### Tuning the density of TaNb4Ru5 (P2/m) through the pressure

In this section I look for the pressure that brings the density of TaNb4Ru5 (P2/m) to 11.470 g/cm³, within 0.020 g/cm³, with calculations done in GPAW 26.7.0 at the PBEsol level. Only the settings 0, 2.5, 5 and 7.5 GPa were available for the runs.

The first run, at 0 GPa, gives 11.367 g/cm³.

It is known that pressure raises the density. As the current value was too low, this pointed towards 2.5 GPa, and that run returned 11.476 g/cm³.

This value is sufficiently close to the target, and so no further runs were needed.

From interpolation between the runs, the setting that gives exactly 11.470 g/cm³ is about 2.36 GPa.